## Finding a crystal with a set electronic permittivity among crystals that contain oxygen

The question in this part is which of 12 crystals that contain oxygen has an electronic permittivity of 3.495, within 0.090, where the electronic permittivity is calculated for one candidate at a time with r2SCAN+D3(BJ) in the unnamed code. The following table summarises the band gap of each candidate as known from earlier calculations.

```
candidate  structure  band gap (eV)
ZrSnO4        I4_1/a            4.0
Sr2SiO4       I4/mmm            4.7
Ta2O5           Pmmn            2.9
Ca2SiO4       I4/mmm            4.9
TiO2        I4_1/amd            2.5
CaMgC2O6         R-3            5.9
La2O3          P-3m1            4.2
SnO2        P4_2/nmc            1.8
MgO        rock salt            5.8
InGaZnO4         R3m            1.8
CaCdC2O6         R-3            4.3
ZrO2        P4_2/nmc            4.6
```

Previous results for crystals that contain oxygen reveal a tendency for a larger band gap to accompany a lower electronic permittivity, and the candidates were chosen with this in mind. Starting with MgO, the electronic permittivity comes out as 2.985. The value is below the target, so the search moves to a candidate with a smaller band gap. This is Sr2SiO4, whose band gap is 4.7 eV, and it gives 3.542. This is close enough to the target of 3.495, so this crystal is the one that was sought, found after two runs.